The task was to set the pressure so that YS (rock salt) had a change in volume per atom of -5.2 %, within 0.2 %. Calculations with PBEsol in ABINIT 10.8.3 answered it. The available settings were 1.5, 3, 4.5 and 6 GPa. No others could be used.

The search began at 4.5 GPa, which gave -3.9 %. That was too high. One run did not show which way to go, so we tried 3 GPa. It gave -2.7 %. A linear estimate put the target at about 6.1 GPa. The next run used 6 GPa, the nearest setting. Result: -5.1 %. That met the tolerance. The search was over after three runs.